**Finding the uniaxial strain along z at which K3Sb (P6_3/mmc) reaches a target volume per atom**

The question for K3Sb (P6_3/mmc) is this: at which uniaxial strain along z does its volume per atom come to 42.64 Å³, within 0.06 Å³? Calculations with PBEsol in the unnamed plane-wave code will tell us. The only settings at which we can run the calculation are 0, +0.75, +1.5, +2.25 and +3 %.

Starting at 0 %, we obtain 41.81 Å³. We know that stretching a crystal usually gives it more volume. With the current value too low, this points us toward +1.5 %, and the run there gives 42.44 Å³. Fitting a straight line to the last two points, we expect the target at about +1.98 %, so the next run is at +2.25 %, the nearest available setting. It yields 42.76 Å³. Between the neighbouring settings +1.5 % and +2.25 % the result passes through the target of 42.64 Å³, but neither of them lands within the tolerance. The best we can offer is +2.25 %, at 42.76 Å³. A straight line through the two results suggests that the target corresponds to roughly +1.97 %.